A target longitudinal speed of sound among crystals of space group Pmm2

We search 12 crystals of space group Pmm2 for a longitudinal speed of sound of 8.376 km/s within 0.100 km/s, calculating each candidate separately with MACE-MPA-0 in MACE 0.3.16.

The table below shows the volume per atom of each candidate, as found in earlier calculations.

```
candidate     volume per atom (Å³)
TaPt2Mo                       15.8
SiGe2Sn                       25.2
Re3Mo                         15.4
CrMoN2                         9.1
Fe2Ni6Pd3Pt                   12.8
Ca2Ag2SbAs                    25.0
Mn2FeCo3Ni6                   11.3
Ba2LaInCu2O7                  15.4
AgPt2IrMo4                    15.4
NiIrSiGe                      13.5
PdPt5Si5Ge                    14.7
Zr3HfC2N2                     12.5
```

Earlier results for crystals of space group Pmm2 show that those with a larger volume per atom mostly have a lower longitudinal speed of sound. This guides the choice among the candidates. First, we calculate NiIrSiGe and obtain 4.281 km/s. That is too low, so the next candidate has a smaller volume per atom: Mn2FeCo3Ni6, at 11.3 Å³. It gives 6.064 km/s. Since the value is too low, we move to a smaller volume per atom and calculate CrMoN2 (9.1 Å³), which yields 8.386 km/s. This crystal meets the target, and the search ends.